rVV10 calculations in Quantum ESPRESSO are used to find the pressure that gives Au2Bi (cubic Laves) a mean nearest-neighbour distance of 3.0354 Å. A result within 0.0007 Å counts as a match. The choice of setting is limited to 0, 0.5, 1 and 1.5 GPa.

At 0 GPa, the first result is 3.0453 Å.

So far the result is too high. Since pressure usually brings the atoms closer together, the search moves to 1 GPa. The value there is 3.0355 Å.

That is within the allowed distance from 3.0354 Å. The search is complete.